## Tuning the minimum direct gap of SnC (zinc blende) by thickness of a hydrogen-capped film with (110) faces

Calculations with PBE, run in GPAW 26.7.0 with local orbitals, were set up to find the thickness of a hydrogen-capped film with (110) faces at which the minimum direct gap of SnC (zinc blende) reached 2.6 eV, give or take 0.1 eV. Only a fixed set of settings was available for the simulations: 3.6, 5.4, 7.2 and 9 Å.

A first calculation at 7.2 Å yielded 2.2 eV. That was too low, and a single run could not show which way to go, so a second run followed at 3.6 Å. It gave 3.5 eV. Since 3.6 Å and 7.2 Å bracketed the target, 5.4 Å was tried next and gave 2.6 eV. At 5.4 Å, with 2.6 eV, the target of 2.6 eV was met. The search took three runs.

The table that follows records all the runs in the order they took place.

```
thickness (Å)	minimum direct gap (eV)
7.2	2.2
3.6	3.5
5.4	2.6
```